**Pressure and the band gap of Se (P3_121)**

At which pressure does the band gap of Se (P3_121) reach 1.34 eV, within 0.03 eV? Calculations with r2SCAN in the unnamed code answer this. We can compute results at 0, 0.3, 0.7, 1.5, 3, 5, 7.5 and 10 GPa, and at no other setting.

At 10 GPa, the first run yields 0.29 eV. The search started from an extreme setting. That run gave a value that was too low. All remaining settings therefore lie on one side. The next choice was 1.5 GPa, which gave 1.02 eV. A linear estimate from the last two runs points to about -2.23 GPa. We run the closest setting, 0 GPa, and get 1.33 eV. This meets the target of 1.34 eV within the tolerance. The search ends after three runs.